The task is to find which of 9 crystals that contain calcium has an effective electron mass of 1.06 mₑ, within 0.03 mₑ. The effective electron mass is calculated one candidate at a time with rSCAN in VASP. The crystal structures themselves had been relaxed beforehand with a different method, PBEsol.

The table below lists the band gap for each candidate, as known from earlier calculations.

```
candidate           band gap (eV)
CaPbS2 (R-3m)                2.11
CaMgTi2O6 (Imm2)             2.77
CaLiSnHO4 (P2_1)             3.21
Ca12SiGe3O4 (Pmm2)           0.32
Ca2ZrTiO6 (Amm2)             3.23
CaZnC2O6 (R-3)               4.71
CaLiGeHO4 (P2_1)             4.55
CaLiSiHO4 (P2_1)             5.63
CaCO3 (R-3c)                 5.68
```

For crystals that contain calcium, earlier results suggest a trend: the band gap and the effective electron mass tend to rise together, so those with a larger band gap mostly have a larger effective electron mass. This guides which one to pick.

Starting with CaLiSnHO4, the calculated effective electron mass is 0.47 mₑ. This is less than the target, which points toward a larger band gap. CaZnC2O6, with 4.71 eV, gives 1.05 mₑ. This is close enough to the target of 1.06 mₑ, so the search ends here, after two runs.